The search concerns 12 crystals that contain lead, and the goal is a maximum zone-centre phonon frequency without LO shift of 731.31 cm⁻¹, within 20.00 cm⁻¹. With SevenNet-0 in SevenNet 0.13.0, the candidates are calculated one at a time.

Earlier calculations give the volume per atom of each candidate, as listed in the following table.

| candidate | volume per atom (Å³) |
|---|---|
| BaSrHfPbO6 (Pmm2) | 15.326 |
| MoSnPbO6 (P312) | 15.135 |
| TiPbSeO2 (P4/mmm) | 16.378 |
| Sr2SnPbO6 (Fm-3m) | 14.860 |
| Pb2SeS (P-4m2) | 37.998 |
| ZnPbTeSe (R3m) | 34.067 |
| AuSi2Pb2 (Aea2) | 23.395 |
| Pb2SeS (P4/mmm) | 28.569 |
| BaSrPb2O6 (P4/mmm) | 16.161 |
| Ba2Sn3PbO9 (P4/mmm) | 14.478 |
| HfTiPb2Se6 (Pmm2) | 29.634 |
| CaTiBePb2 (P4/nmm) | 23.259 |

Among crystals that contain lead, a larger volume per atom has mostly gone together with a lower maximum zone-centre phonon frequency without LO shift in earlier results, and the search makes use of this.

The first candidate is Pb2SeS (P4/mmm), whose maximum zone-centre phonon frequency without LO shift comes out at 69.29 cm⁻¹. With the last value too low, Sr2SnPbO6 is taken next, as its volume per atom (14.860 Å³) is smaller. The calculation yields 743.66 cm⁻¹. With this result inside the tolerance, the search among the crystals stops here.